Matching a prescribed band gap within crystals of space group I-4

Calculations with RPBE in GPAW, carried out for one candidate at a time, are used to find which of 14 crystals of space group I-4 has a band gap of 1.753 eV within 0.100 eV. The crystal structures were relaxed beforehand with PBEsol.

The following table gives the known mean atomic mass of every candidate.

\begin{tabular}{lr}
\hline
candidate & mean atomic mass (u) \\
\hline
In2CdTe4 & 121.8 \\
SiGeSn2O8 & 38.8 \\
Ga2CuAgSe4 & 78.3 \\
Si5GeN8 & 23.2 \\
GaInTe5 & 117.5 \\
Zr2SiGeO8 & 34.3 \\
MgZn4O5 & 36.6 \\
InPS4 & 45.7 \\
HfSi5N8 & 30.8 \\
LaPS4 & 49.7 \\
LiFePO4 & 22.5 \\
HfSiGeSnO8 & 43.8 \\
SrCaTiPbO6 & 47.9 \\
MgCd4O5 & 55.4 \\
\hline
\end{tabular}

In earlier work on crystals of space group I-4, crystals with a higher mean atomic mass were mostly found to have a smaller band gap. The search uses this tendency to select candidates.

The search begins with Zr2SiGeO8, whose band gap comes out as 4.203 eV. Since the result is too high, GaInTe5 is chosen next for its higher mean atomic mass (117.5 u). Its calculation yields 0.913 eV. A result below the target calls for a crystal with a lower mean atomic mass. The next candidate, Ga2CuAgSe4 (78.3 u), gives 0.235 eV. The result for Ga2CuAgSe4 moved away from the target, contrary to the rule of thumb, so the mean atomic mass does not determine the outcome alone. The search continues. As the result falls short of the target, the next candidate has a lower mean atomic mass. This is SiGeSn2O8, at 38.8 u, which gives 1.752 eV. This crystal thus meets the target of 1.753 eV within the tolerance and ends the search after four runs.